**Reaching a chosen density in AlB3As2N6 (P3m1) by adjusting pressure**

At which pressure does the density of AlB3As2N6 (P3m1) reach 4.149 g/cm³, within 0.020 g/cm³? To answer this, calculations with GFN1-xTB in tblite 0.8.0 are run at several settings. For this question we are restricted to runs at 0, 1, 2 and 4 GPa.

The first run, at 0 GPa, gives 3.784 g/cm³. The result up to this point is too low. It is known that pressure raises the density, so the setting has to be shifted accordingly, and with 1 GPa the calculation gives 3.913 g/cm³. A straight line through the last two runs reaches the target at about 2.8 GPa. The nearest available setting is 2 GPa, and there the result is 4.006 g/cm³. A linear estimate from the last two runs places the target at roughly 3.5 GPa, so the next run is at the nearest available setting, 4 GPa. It gives 4.143 g/cm³. This meets the target of 4.149 g/cm³ within the tolerance, and so the search is finished.

The following table brings together all of these runs and keeps them in the order in which they were made.

```
pressure (GPa)  density (g/cm³)
0                         3.784
1                         3.913
2                         4.006
4                         4.143
```